We look for the crystal among 14 crystals of space group Imm2 whose minimum direct gap is 1.912 eV, within 0.100 eV, and calculate the minimum direct gap of one candidate at a time with r2SCAN in GPAW. The following table reports the mean nearest-neighbour distance of each candidate as known from earlier calculations.

| candidate | mean nearest-neighbour distance (Å) |
|---|---|
| In5As3P2 | 2.588 |
| AlIn2As3 | 2.519 |
| Si3GeSn2 | 2.483 |
| SrGe6N8 | 1.888 |
| AlGaInN3 | 1.970 |
| ZnCd2Te3 | 2.705 |
| Ga3As2P | 2.403 |
| YScInN3 | 2.298 |
| CaGe6N8 | 1.870 |
| BaGe6N8 | 1.898 |
| B3As2P | 1.998 |
| Al2GaAsP2 | 2.386 |
| Ga3AsP2 | 2.384 |
| Zn2Hg3Te4Se | 2.659 |

Earlier results indicate that, within crystals of space group Imm2, the minimum direct gap is mostly smaller where the mean nearest-neighbour distance is larger. This trend guides the selection. A calculation for CaGe6N8, the first candidate, yields 3.670 eV. The value lies above the target, and YScInN3, with a larger mean nearest-neighbour distance of 2.298 Å, comes next. The calculation yields 1.987 eV. This matches the target of 1.912 eV, and the search stops after two runs.